# Finding the share of Br replaced by Cl that gives BiBr3 (single layer) a chosen band gap

This search looks for the share of Br replaced by Cl that gives BiBr3 (single layer) a band gap of 3.13 eV. The tolerance is 0.02 eV. Each run uses WC in SIESTA. The search is limited to 0, 16.7, 50, 83.3 and 100 %. Runs cannot be made at any other setting.

First run: at 100 %, the value is 3.32 eV. The first run used the setting at one end of the range. Its value was too high. Only settings on one side remain. The next run uses 83.3 %. It gives 3.22 eV. The last step went the right way. It did not go far enough. The next run is at 50 %. It gives 3.13 eV. This lies within the tolerance. The search took three runs.